### Selecting among elemental crystals by their transverse speed of sound

Our target is a transverse speed of sound of 2.24 km/s, within 0.10 km/s, among 12 elemental crystals. Candidates are calculated one at a time with AM05 in VASP. The following table collects the mean nearest-neighbour distance for each candidate, as obtained in earlier calculations.

| candidate | mean nearest-neighbour distance (Å) |
|---|---|
| Ca (fcc) | 3.880 |
| Ge (diamond) | 2.471 |
| Ag (fcc) | 2.866 |
| C (diamond) | 1.538 |
| Al (fcc) | 2.833 |
| Ti (fcc) | 2.869 |
| Sr (hcp) | 4.211 |
| Ti (P6/mmm) | 2.668 |
| Fe (fcc) | 2.405 |
| Hf (P6/mmm) | 2.910 |
| Ge (P4_32_12) | 2.494 |
| Ru (hcp) | 2.624 |

Among elemental crystals, a larger mean nearest-neighbour distance has mostly gone together with a lower transverse speed of sound in earlier results. This trend guides which candidate we try next.

The first candidate is C, with a transverse speed of sound of 12.21 km/s.

This is too high, so we turn to a crystal with a larger mean nearest-neighbour distance: Ca, whose mean nearest-neighbour distance is 3.880 Å. It gives 2.30 km/s.

This meets the target of 2.24 km/s within the tolerance, so the search ends with this crystal.